### Picking one of the crystals of space group I-4 by its band gap

The question here is which of 14 crystals of space group I-4 has a band gap of 1.87 eV, within 0.20 eV. The band gap is calculated with G0W0@PBE in VASP, one candidate at a time. The structures used here come from an earlier relaxation with PBEsol, not with the method used for these values.

We already know the mean atomic mass of all the candidates. They are listed here:

```
candidate,mean atomic mass (u)
Ga5AsP4,54.7
GaInTe5,117.5
AlAsO4,27.7
GaPO4,27.4
NaSrLiGeS4,39.8
SnSiO4,35.1
SrMo2PbO8,51.2
AlBiO4,50.0
LiGeBO4,22.1
Mg2SiSnN4,31.4
TiSiO4,23.3
AlPO4,20.3
Al4SbAs2P,51.3
Mg2SiGeN4,25.7
```

Earlier results for crystals of space group I-4 show that those with a higher mean atomic mass mostly have a smaller band gap, so I used that to guide the choice.

First came AlAsO4. Its band gap came out at 7.67 eV. That is too high, so the next candidate has a higher mean atomic mass: Ga5AsP4, with 54.7 u. It gave 1.95 eV. Since that is close enough to 1.87 eV, this crystal is the one the search was meant to find, and the search ends after two runs.